The task is to find, among 13 crystals of space group R3m, a crystal with a maximum zone-centre phonon frequency without LO shift of 324 cm⁻¹ within 10 cm⁻¹. We calculate one candidate after another with PBEsol, using VASP.

Earlier calculations give the bulk modulus of each candidate, as listed below.

| candidate | bulk modulus (GPa) |
|---|---|
| SnPbTeSe | 49.94 |
| Al4Sb3P | 58.72 |
| MgGaInSe4 | 44.78 |
| AlGa2InSb4 | 49.24 |
| MgHgSe2 | 48.87 |
| GaInN2 | 153.77 |
| Hg2TeS | 48.03 |
| Zn3BeSeS3 | 79.11 |
| MgCd3Te2S2 | 47.51 |
| Mg2TeSe | 41.04 |
| HfSnO3 | 134.03 |
| AlGaIn3As5 | 60.25 |
| MgZnCd3Te5 | 41.52 |

For crystals of space group R3m, earlier results link a higher bulk modulus to a higher maximum zone-centre phonon frequency without LO shift in most cases, and this guides the choice.

1. The first candidate is HfSnO3, and its maximum zone-centre phonon frequency without LO shift is 598 cm⁻¹.
2. This is above the target, so we pick a crystal with a lower bulk modulus next: Zn3BeSeS3, with a bulk modulus of 79.11 GPa. It gives 591 cm⁻¹.
3. Since the last value is too high, the next candidate is Mg2TeSe, with a lower bulk modulus of 41.04 GPa. We obtain 297 cm⁻¹.
4. We fit a straight line to the last two results and obtain a bulk modulus of about 44.54 GPa for the target. The closest remaining candidate, MgGaInSe4 with 44.78 GPa, gives 320 cm⁻¹.

The result falls within the tolerance, so this is the crystal the search is after.